## Finding the biaxial strain in the (001) plane that gives ZrHfO4 (Pmmn) a chosen in-plane stress

The in-plane stress of ZrHfO4 (Pmmn) should come to -9.489 GPa, within 0.900 GPa. The question is which biaxial strain in the (001) plane achieves this. Runs with PBE in VASP are used to find out. Only -1.6, -0.8, +0.8 and +1.6 % can be used. Other settings are not available for runs.

The search starts at +0.8 %. The result is 4.273 GPa.

So far the result is too high. Since more stretching needs more tensile stress, the search moves to -0.8 %. That run gives -4.497 GPa.

The last two runs define a straight line. It meets the target near -1.71 %. The run is made at -1.6 %, the nearest setting, and gives -9.217 GPa.

The target is met. The search ends here, after three runs.